The goal is an ionisation energy of 4.756 eV, to within 0.080 eV, among 12 films that contain selenium. Candidates are calculated one after another with r2SCAN in VASP 6.6.1. Table: mean nearest-neighbour distance of each candidate, from earlier calculations.

\begin{tabular}{lrrr}
\hline
candidate & crystal structure & film & mean nearest-neighbour distance (Å) \\
\hline
Sn2Pb3Se4S(11-20) & R3m & 4.2 Å & 2.752 \\
PbSe(001) & rock salt & 15.5 Å & 2.953 \\
Sn4PbTe4Se(100) & I4/mmm & 8.8 Å & 2.948 \\
Li2Se(110) & antifluorite & 8.5 Å & 2.523 \\
Hg2TeSe(11-20) & R3m & 4.6 Å & 2.650 \\
Cs2Se(001) & Pnma & 16.0 Å & 3.533 \\
ZnHgTeSe(11-20) & R3m & 8.6 Å & 2.513 \\
InAgSe2(110) & I-42d & 6.4 Å & 2.558 \\
SrSe(110) & rock salt & 6.6 Å & 3.086 \\
ZnHgSeS(11-20) & P3m1 & 4.1 Å & 2.338 \\
Pb5Se2S3(11-20) & R-3m & 4.2 Å & 2.749 \\
ZnCd2TeSe2(11-20) & P3m1 & 8.8 Å & 2.544 \\
\hline
\end{tabular}

Among films that contain selenium, a larger mean nearest-neighbour distance has mostly gone with a lower ionisation energy in earlier results, and the search uses this.

We start with ZnHgSeS(11-20) and obtain 6.202 eV.

The value exceeds the target, so the next candidate has a larger mean nearest-neighbour distance. Sn2Pb3Se4S(11-20), at 2.752 Å, gives 4.800 eV.

The crystal fits the target 4.756 eV. The search is finished.